Target: a minimum direct gap of 3.145 eV for C (I4/mmm), within 0.040 eV. The thickness of a hydrogen-capped film with (101) faces is varied, and each run is calculated with LDA in GPAW. Results can be obtained for 4.3, 6.5, 8.6 and 10.8 Å, but not for intermediate or other settings.

We start at 10.8 Å and obtain 3.030 eV. With the value of the first run too low at the extreme setting, the search can proceed in one direction only. It continues with 6.5 Å, giving 3.382 eV. Since the target falls between the runs at 6.5 Å and 10.8 Å, the next run is at 8.6 Å, giving 3.160 eV. With the target of 3.145 eV met within tolerance, no further run is needed. The search took three runs.